Here it is shown how one of 10 crystals that contain zinc can be found with a band gap within 0.050 eV of 0.789 eV. Each calculation is made with PBE in the unnamed plane-wave code and covers a single candidate. Before the search is started, the known values of mean nearest-neighbour distance for the candidates are listed, taken from earlier calculations.

```
candidate	mean nearest-neighbour distance (Å)
ZnHg5S6 (Pm)	2.5122
ZnCdSe2 (R3m)	2.5328
BaCaZnN2 (Cmcm)	2.1096
MgZn2HgTe4 (P-4m2)	2.7301
Mg2Zn2Si4P3N5 (P1)	1.9449
ZnCu2Ag (Heusler)	2.6340
LaZn (CsCl type)	3.2599
ScZn2SbO6 (Fm-3m)	2.1346
MgZnCd2S4 (Pmmm)	2.6601
MgZn3O4 (P-43m)	1.9911
```

Among crystals that contain zinc, a larger mean nearest-neighbour distance has mostly been found together with a smaller band gap in earlier results. The search is guided by this rule.

1. The search is started with MgZn3O4. Its band gap comes out as 1.290 eV.
2. The value is too high. The next candidate is therefore ZnHg5S6, whose mean nearest-neighbour distance of 2.5122 Å is larger, and 0.000 eV is found for it.
3. By a linear estimate through the last two points, a mean nearest-neighbour distance of about 2.1935 Å would be needed. Of the candidates not yet calculated, ScZn2SbO6 comes nearest, at 2.1346 Å, and its result is 0.000 eV.
4. This result is too low, so a crystal with a smaller mean nearest-neighbour distance is chosen next: BaCaZnN2, whose mean nearest-neighbour distance is 2.1096 Å. It gives 0.760 eV.

Since the result is close enough to the target, 0.789 eV, this crystal is taken as the answer.